Identifying a crystal with a specified Fermi velocity among crystals of four elements

We looked for a Fermi velocity of 3.2 ×10⁵ m/s, within 0.2 ×10⁵ m/s, among 8 crystals of four elements. One candidate at a time was calculated with optB88-vdW in CP2K 2026.2. The crystal structures had been relaxed beforehand with a different method, r2SCAN.

For all candidates, the mean atomic mass is known in advance, as listed below.

| candidate | structure | mean atomic mass (u) |
|---|---|---|
| ZnCuAgPt | Pmm2 | 108 |
| YNbCS | R3m | 56 |
| TiTaCN | R3m | 64 |
| LiInAuSn | F-43m | 109 |
| ZrNbSiGe | Pmmm | 71 |
| HfTiCN | P4/mmm | 63 |
| NbGaCS | R3m | 52 |
| ScNbCS | R3m | 45 |

Earlier results for crystals of four elements show that those with a higher mean atomic mass mostly have a higher Fermi velocity. This trend guides the choice of candidates.

1. TiTaCN was calculated first and gave a Fermi velocity of 6.5 ×10⁵ m/s.
2. To lower the result, the next candidate needed a lower mean atomic mass. NbGaCS, with 52 u, gave 3.8 ×10⁵ m/s.
3. A straight line through the last two results puts the target at a mean atomic mass of about 49 u. Of the remaining candidates, ScNbCS comes nearest, at 45 u, and it gave 3.0 ×10⁵ m/s.

It is therefore the crystal that was looked for. The search required three runs.